Mn6PdRuN2 (P4/mmm): setting the mean nearest-neighbour distance by adjusting the biaxial strain in the (001) plane

The question was at which biaxial strain in the (001) plane the mean nearest-neighbour distance of Mn6PdRuN2 (P4/mmm) reaches 2.076 Å, to within 0.002 Å. I've tried to answer it with SevenNet-0 calculations in SevenNet. Bear in mind that the only settings available for runs are -0.75, 0, +0.75 and +1.5 %.

A first calculation at 0 % came out at 2.065 Å.

So far the value had come out too low. As stretching a crystal usually moves its atoms apart, the sensible next step was +0.75 %, and that run gave 2.076 Å. That falls within the tolerance, so no further runs were needed.